## Minimum direct gap as a criterion for choosing among crystals that contain oxygen

The question considered here is which of 13 crystals that contain oxygen has a minimum direct gap of 1.58 eV, within 0.10 eV. The minimum direct gap is calculated for one candidate at a time with revPBE+D3(BJ) in GPAW. The crystal structures had previously been relaxed with PBEsol, and these calculations were made on the relaxed structures.

The candidates, together with their known mean atomic mass, are as follows:

```
candidate,structure,mean atomic mass (u)
MgZn2CdO4,P3m1,41.43
MgZnO2,P3m1,30.42
Si3GeO8,C2/m,23.74
SiGeO4,P-42_1m,27.45
ZnSiO3,Cm,28.29
NaLiBi2O6,R3,54.39
Mg4TeO7,F-43m,28.07
Cd4SiSnO8,C2/m,51.74
Bi2SeO2,I4/mmm,105.79
GaInCu2O4,P-3m1,46.95
Zn4SiSnO8,C2/m,38.31
ZnSiO3,Ibam,28.29
KLiBi2O6,R3,56.00
```

For crystals that contain oxygen, previous results indicate that the minimum direct gap is mostly smaller where the mean atomic mass is higher. The choice of the next candidate is based on this trend.

For GaInCu2O4, the first candidate, the calculation yields 1.08 eV. As the result falls short of the target, the next candidate should have a lower mean atomic mass. Zn4SiSnO8, with 38.31 u, gives 1.53 eV. The search thus ends with this crystal, whose value matches the target of 1.58 eV within the tolerance.